# Strain along [001] under uniaxial stress required for a given mean nearest-neighbour distance of Mn2TeS (C2/m)

The aim is to find the strain along [001] under uniaxial stress at which Mn2TeS (C2/m) has a mean nearest-neighbour distance of 2.64 Å, within 0.01 Å. The mean nearest-neighbour distance is calculated with SevenNet-0 in SevenNet. Only the settings -2.4, -1.6, -0.8 and 0 % are accessible to the calculations.

The search starts at 0 %, which gives 2.68 Å.

With the result too high, the search turns to the side indicated by physics: stretching a crystal usually moves its atoms apart. Accordingly, −1.6 % is run next and returns 2.64 Å. This meets the target of 2.64 Å within the tolerance, and the search is complete after two runs.